Here we search among 13 point defects in crystals that contain zirconium for a crystal with a substitution energy of 3.5 eV, give or take 0.3 eV. Each candidate is calculated separately with PBEsol in VASP. Before we start, it helps to look at what earlier calculations tell us. The following table gives the distance to the site's neighbours for each candidate.

```
candidate   crystal structure                                                               defect  mean distance to neighbours (Å)
Ba3ZrSn2O9             P4/mmm                                            N-doped, cell of 30 atoms                            2.101
ZrTiN2                   R-3m                                           Nb-doped, cell of 28 atoms                            2.194
Zr3Hf2NbN6               P2/m                                            O-doped, cell of 24 atoms                            2.315
ZrRuP                   P-62m                                           As-doped, cell of 27 atoms                            2.677
ZrSiS                    Cmme  Se-doped, +1.6% biaxial strain in the (110) plane, cell of 24 atoms                            2.745
ZrSiO4               I4_1/amd                                           Se-doped, cell of 48 atoms                            2.104
ZrAl2                P6_3/mmc                                           Cd-doped, cell of 36 atoms                            2.666
Zr2HfNbN4               P-6m2                                            B-doped, cell of 32 atoms                            2.272
Zr3TiSi4                   Pm                                           Al-doped, cell of 32 atoms                            2.712
ZrO2                 I4_1/amd                                           Nb-doped, cell of 30 atoms                            2.035
Zr2Hf2C3N                R-3m                                           Bi-doped, cell of 32 atoms                            2.442
Zr2SN2               P6_3/mmc                                           Cl-doped, cell of 30 atoms                            2.990
ZrTa2C3                 P-3m1                                            B-doped, cell of 36 atoms                            2.304
```

To choose among the candidates, we rely on earlier results for point defects in crystals that contain zirconium. In those, a larger distance to the site's neighbours has mostly been accompanied by a lower substitution energy.

The first candidate is O-doped Zr3Hf2NbN6, and the calculation gives a substitution energy of -1.3 eV.

That falls short of the target, so we move to a smaller distance to the site's neighbours and calculate Nb-doped ZrO2 (2.035 Å). The result is 3.3 eV.

That is close enough to 3.5 eV, which makes this crystal the one we wanted. We needed two runs to find it.